### The effective hole mass as a search criterion across crystals of two elements

We search 13 crystals of two elements for an effective hole mass of 0.866 mₑ. The tolerance is 0.040 mₑ. Candidates are calculated one after the other with PBE in FLEUR. The crystal structures were relaxed with PBEsol beforehand.

Earlier calculations provide the following values of minimum direct gap.

```
candidate    structure  minimum direct gap (eV)
MgO          rock salt                     4.69
Li3N          P6_3/mmc                     2.20
ZnO           wurtzite                     0.82
AlAs       zinc blende                     1.98
Li3As           P6/mmm                     1.24
Li3Bi            Fm-3m                     1.10
ZnSe       zinc blende                     1.37
Si2Ge             Imma                     0.94
MgS          rock salt                     3.83
AlSb          wurtzite                     1.02
CsF          rock salt                     5.75
ZnO        zinc blende                     0.71
Si5Sn3           P-43m                     0.62
```

The choice follows a trend from earlier results for crystals of two elements: where the minimum direct gap is larger, the effective hole mass is mostly larger.

1. For ZnO (wurtzite), the first candidate, the effective hole mass is 0.457 mₑ.
2. Below the target, the search moves to a larger minimum direct gap and takes AlAs (1.98 eV). This gives 0.238 mₑ.
3. For AlAs, the value went the wrong way. The minimum direct gap alone does not decide the result. We continue. Since the value is too low, we try MgO. Its minimum direct gap of 4.69 eV is larger. The result is 0.859 mₑ.

This crystal is the one sought, and the search stops.